# Looking through crystals of space group P2 for the right formation energy

Among 12 crystals of space group P2, we are looking for a formation energy of -2.157 eV/atom, within 0.070 eV/atom, calculating one candidate after another with PBEsol in VASP.

From previous calculations we know the volume per atom for every candidate. Here they are:

```
candidate     volume per atom (Å³)
V2GaInO8                      10.3
ZrHfCo3NiSi4                  13.1
AlGa2InP2N2                   16.3
ZrTaMoSi6                     14.5
Hg2TeSe                       27.7
HfTiSi2Ge2                    15.6
PdPtTe2Se2                    22.0
HfTaMoSi6                     14.4
TiTaMoSi6                     13.8
LiInW2O8                      11.6
NbSiO4                        17.8
K5NaSb2O8                     15.9
```

Previous calculations on crystals of space group P2 show a pattern: where the volume per atom is larger, the formation energy is mostly higher as well. This steers our choice.

1. The first candidate is Hg2TeSe, and it gives -0.130 eV/atom.
2. The result is above the target, so the next pick has a smaller volume per atom. That is AlGa2InP2N2, with 16.3 Å³, and it gives -0.303 eV/atom.
3. That is too high, so we moved to a crystal with a smaller volume per atom: V2GaInO8, at 10.3 Å³. It gives -2.116 eV/atom.

So this is the crystal we were looking for, and the search ends after three runs.